We sought, among 10 crystals that contain gallium, a crystal with a shear modulus of 21.7 GPa to within 3.0 GPa. Candidates were calculated one after another with PET-OMat-S using UPET 0.3.1. The following table gives the mean nearest-neighbour distance of the candidates, taken from earlier calculations.

| candidate | structure | mean nearest-neighbour distance (Å) |
|---|---|---|
| Al5Ga6InSb9As3 | Cm | 2.62 |
| TaGaCd2As4 | Pmm2 | 2.52 |
| Y2AlGaCo8 | Cmmm | 2.49 |
| Mn3Ga | Pm-3n | 2.33 |
| Be2GaCo4Ge | R-3m | 2.36 |
| Al4Ga3As2N5 | R3m | 2.06 |
| GaCuSeS | P3m1 | 2.33 |
| AlGaNi2Cu2Ru2 | P4mm | 2.51 |
| Li4Al2Ga4GeSn | Cm | 2.66 |
| AlGa2SbAs2 | Cm | 2.52 |

The choice of candidates was guided by earlier results for crystals that contain gallium, in which a larger mean nearest-neighbour distance mostly goes with a lower shear modulus.

For Al4Ga3As2N5, the first candidate, the calculation yields 41.8 GPa. To lower the result, we selected a crystal with a larger mean nearest-neighbour distance: Mn3Ga, at 2.33 Å. Its calculation yields 103.7 GPa. The result for Mn3Ga runs counter to the rule of thumb, and the mean nearest-neighbour distance therefore cannot be the only consideration. With the value above the target, the search moved to Li4Al2Ga4GeSn, a crystal with a larger mean nearest-neighbour distance (2.66 Å), which gives 18.7 GPa. As this value matches the target within the tolerance, the search ends with this crystal, after three runs in total.